## Finding the strain along [0001] under uniaxial stress that gives MoP (WC type) the Fermi velocity I want

To find the strain along [0001] under uniaxial stress at which MoP (WC type) has a Fermi velocity of 6.298 ×10⁵ m/s (within 0.010 ×10⁵ m/s), I ran a series of revPBE calculations with Elk. The geometries used here come from an earlier relaxation with PBEsol. Runs are only possible at -0.8, 0, +0.8 and +1.6 %, so the answer has to come from one of those settings.

A first calculation at -0.8 % comes out at 6.196 ×10⁵ m/s.

The first run used the setting at the very end of the range, and its result was too low, so the search continued with the settings on the only side left, beginning with +0.8 %. It gave 6.380 ×10⁵ m/s.

From a straight line through the last two runs, the target should be met at around +0.09 %. The closest setting is 0 %, and it gives 6.297 ×10⁵ m/s.

That meets the target within the tolerance, so we can stop here.